Searching crystals that contain tungsten for a target density

Among 16 crystals that contain tungsten, which one has a density of 7.528 g/cm³, to within 0.300 g/cm³? Each candidate is calculated in turn with PBE, using VASP. Each candidate is listed below together with its mean atomic mass, which is known in advance.

| candidate | structure | mean atomic mass (u) |
|---|---|---|
| Fe3WMo2Ge2 | Pmm2 | 86 |
| InW3 | Fm-3m | 167 |
| Hf3W2MoN6 | P3 | 90 |
| TiNbW3N5 | P3m1 | 76 |
| Ti2WMoCN | Imm2 | 67 |
| Sr2CuWS6 | Fm-3m | 61 |
| VW | CsCl type | 117 |
| ZrWSi2O8 | Pm | 38 |
| WTeO6 | P4/mmm | 51 |
| RbW2O6 | Fd-3m | 61 |
| Ag5W3 | Im-3m | 136 |
| RuWSi | P-62m | 104 |
| WMo2Si6 | C222 | 60 |
| ZrHf2WC4 | C2/m | 85 |
| Sr2CoWS6 | Fm-3m | 61 |
| WSb2 | Fdd2 | 142 |

Previous work on crystals that contain tungsten shows that a higher mean atomic mass mostly comes with a higher density, which gives us a sensible order in which to try the candidates. The search begins with WTeO6, for which the result is 6.038 g/cm³. This is too low, so the next candidate should have a higher mean atomic mass: Ti2WMoCN, with 67 u. It gives 8.754 g/cm³. The last two results, joined by a straight line, point to a mean atomic mass near 60 u. We therefore try WMo2Si6 (60 u), the nearest remaining candidate, and obtain 7.401 g/cm³. The target of 7.528 g/cm³ is met within the tolerance, so this is the crystal we wanted.